The runs below search 10 crystals of space group P4mm that contain phosphorus for one whose maximum atomic spin moment is 2.4 μB, allowing 0.1 μB either way. Each run covers one candidate and uses PBEsol in VASP 6.6.1. Listed below is the mean nearest-neighbour distance for each candidate, known from calculations carried out earlier.

\begin{tabular}{lr}
\hline
candidate & mean nearest-neighbour distance (Å) \\
\hline
Cr2Cu2AsP & 2.3733 \\
Ba2VPN4 & 2.0490 \\
WMoP2O10 & 1.6408 \\
Li2Fe2SbP & 2.4089 \\
Li4Mn4As3P & 2.4765 \\
Na4Mn4As3P & 2.6285 \\
Na2Mn2AsP & 2.5006 \\
Fe2Cu2AsP & 2.2594 \\
Fe4AsP & 2.2472 \\
CoPO3 & 1.8490 \\
\hline
\end{tabular}

Earlier results for crystals of space group P4mm that contain phosphorus show that those with a larger mean nearest-neighbour distance mostly have a larger maximum atomic spin moment. This guides the choice of candidates.

The first candidate is Fe2Cu2AsP, and its maximum atomic spin moment comes out as 1.0 μB. To bring the result up, the search picks a crystal with a larger mean nearest-neighbour distance: Na4Mn4As3P (2.6285 Å). It gives 3.3 μB. By a linear estimate from the last two results, the target corresponds to a mean nearest-neighbour distance near 2.4841 Å. The closest remaining candidate is Li4Mn4As3P (2.4765 Å), which yields 2.9 μB. The last result is too high, so a crystal with a smaller mean nearest-neighbour distance is next: Cr2Cu2AsP, whose mean nearest-neighbour distance is 2.3733 Å. It gives 2.5 μB. It matches the target of 2.4 μB, so the search ends here.